For BaClF (P4/nmm), which pressure gives a density of 4.84 g/cm³, within 0.01 g/cm³? We answer this with calculations in SIESTA 5.4.2, using PBEsol+D3. The choice of settings is limited to 0, 0.5, 1 and 2 GPa, and no further values can be calculated.

A first calculation at 0 GPa yields 4.76 g/cm³. The current value is too low. It is known that pressure raises the density, so the appropriate next step is 0.5 GPa, for which the value is 4.80 g/cm³.

From the last two runs, a linear estimate places the target near 1.00 GPa. The run at 1 GPa, the nearest available, yields 4.84 g/cm³. The value lies inside the tolerance, so the search finishes with three runs.

The following table summarises each run in turn, in the order in which the calculations were done.

```
pressure (GPa),density (g/cm³)
0,4.76
0.5,4.80
1,4.84
```